### The bulk modulus of crystals of space group R-3m and a search for a target value

Which of 11 crystals of space group R-3m has a bulk modulus of 198.8 GPa, within 7.0 GPa? Calculations in UPET with PET-OMAD-S answer this, one candidate after another.

We already have the mean nearest-neighbour distance of each candidate from earlier calculations. The values are as follows.

\begin{tabular}{lr}
\hline
candidate & mean nearest-neighbour distance (Å) \\
\hline
NaTaN2 & 2.200 \\
Ti2VB6 & 1.930 \\
Rb3Y2P3 & 2.964 \\
KYO2 & 2.409 \\
SiGe & 2.372 \\
Zr2Ti2C3N & 2.211 \\
Sc2GaInN4 & 2.212 \\
SrPb3Se2S2 & 3.004 \\
ZrZnH6 & 1.897 \\
Zn5Ga3 & 2.669 \\
CdSnSe2 & 2.866 \\
\hline
\end{tabular}

We use a rule from earlier results for crystals of space group R-3m. In these crystals, the bulk modulus mostly falls as the mean nearest-neighbour distance rises. So a larger mean nearest-neighbour distance points to a lower bulk modulus.

We start with Zr2Ti2C3N. The calculation gives 231.4 GPa. This is above the target. A larger mean nearest-neighbour distance should help. SiGe has a mean nearest-neighbour distance of 2.372 Å, and its result is 75.9 GPa. A linear estimate suggests a mean nearest-neighbour distance of about 2.245 Å. No remaining candidate is closer to this than Sc2GaInN4, at 2.212 Å. The calculation gives 197.0 GPa. This crystal meets the target within the tolerance. No further candidates are needed.